Biaxial strain in the (0001) plane as a handle on the density of Si3Sn (P3m1)

At which biaxial strain in the (0001) plane does the density of Si3Sn (P3m1) come to 3.422 g/cm³, within 0.009 g/cm³? Calculations with revPBE in ABINIT 10.8.3 answer this. For this exercise, the available settings are limited to -1.6, -0.8, 0, +0.8 and +1.6 %.

The first run, at +1.6 %, gives 3.382 g/cm³. So far the result is too low, and it is known that stretching a crystal usually lowers its density. The search therefore continues with 0 % and obtains 3.474 g/cm³. From a linear estimate based on the last two runs, the target lies near +0.90 %. The closest setting we can use is +0.8 %, giving 3.428 g/cm³. This result lies within the tolerance, and the search ends here.

Below, each run appears in the order it was made.

```
strain (%),density (g/cm³)
1.6,3.382
0,3.474
0.8,3.428
```